Pressure needed for a target change in volume per atom in BaCa2Ti3O9 (Cmmm)

Target: change in volume per atom of BaCa2Ti3O9 (Cmmm) at -0.69 % ± 0.10 %. Variable: pressure. Method LDA, program SIESTA. Runs are available only at 1.5, 3, 4.5 and 6 GPa.

Start at 6 GPa. Result: -2.75 %. Result of the first run is below the target. That run already sat at the limit of the range, so the search can only move one way. 3 GPa gives -1.43 %.

A line through the last two results gives about 1.3 GPa. Nearest setting is 1.5 GPa, result -0.74 %. Result -0.74 % at 1.5 GPa, within tolerance. Search ends.